Which of the crystals of space group Pmm2 that contain oxygen has the required density?

Here we search 11 crystals of space group Pmm2 that contain oxygen for a density of 6.85 g/cm³, allowing 0.20 g/cm³ either way. Every calculation is an r2SCAN run in VASP, made for one candidate before moving on. The known mean atomic masses of the candidates are these.

| candidate | mean atomic mass (u) |
|---|---|
| CsRb3Na2O6 | 44 |
| TiSi2Ge4SnO16 | 32 |
| KHf2BiO6 | 70 |
| Sr2ZrHfO6 | 54 |
| TlMo2BiO6 | 70 |
| NaZr2AlO6 | 33 |
| LiNb2AlO6 | 32 |
| TaAlPb2O6 | 72 |
| K2Ga2TeSO2 | 51 |
| TiTaSn2O6 | 56 |
| ScPb2BiO6 | 76 |

We are guided by earlier results for crystals of space group Pmm2 that contain oxygen: within this group, a higher mean atomic mass mostly goes with a higher density.

We begin with NaZr2AlO6, and its density is found to be 4.10 g/cm³. To bring the value up, we move to Sr2ZrHfO6, whose mean atomic mass of 54 u is higher. Its result is 6.38 g/cm³. A straight line through the last two results puts the target at a mean atomic mass of about 58 u. Of the candidates left, TiTaSn2O6 (56 u) comes nearest, and it gives 7.11 g/cm³. After three runs, the position is as follows. The search rule and the values already obtained place the wanted mean atomic mass between 54 u and 56 u, yet no remaining candidate lies within those limits. The nearest we came was TiTaSn2O6, with 7.11 g/cm³.